Tuning the volume per atom of NbSiAs (P4/nmm) through the biaxial strain in the (001) plane

This search aims to find the biaxial strain in the (001) plane at which NbSiAs (P4/nmm) attains a volume per atom of 15.15 Å³, to within 0.05 Å³, using PBEsol calculations in the unnamed code. Runs were possible at -3.6, -2.4, -1.2 and 0 % and at no other settings, which limits the question to these points.

We begin at 0 %, which yields 15.85 Å³. The value so far was too high. Because stretching a crystal usually gives it more volume, the next run used -2.4 %, which gave 15.29 Å³. The direction was right, the distance not yet sufficient, so the next run at -3.6 % gives 15.03 Å³. No setting reached the target. The neighbouring settings -3.6 % and -2.4 % bracket 15.15 Å³, but neither result falls within the tolerance. The closer of the two is -3.6 %, at 15.03 Å³, and a straight line between the two results reaches the target at about -3.0 %.